Searching over pressure for a target maximum zone-centre phonon frequency without LO shift in Mg3Sb2 (P-3m1)

At which pressure does the maximum zone-centre phonon frequency without LO shift of Mg3Sb2 (P-3m1) come to 265.21 cm⁻¹, within 0.70 cm⁻¹? I answered this with LDA calculations in GPAW. The available settings are 0, 1, 2 and 3 GPa. No runs are possible between or beyond these values.

My first run was at 0 GPa. It gave 250.91 cm⁻¹. My first run used a setting at one end of the available range, and its value was already too low. That left only the settings on one side, so I ran 2 GPa next, which gave 260.74 cm⁻¹. Following a straight line through the last two runs leads to about 2.9 GPa. The nearest available setting, 3 GPa, gave 265.25 cm⁻¹. Since this lies within the tolerance, no further runs were needed. The search took three runs in total.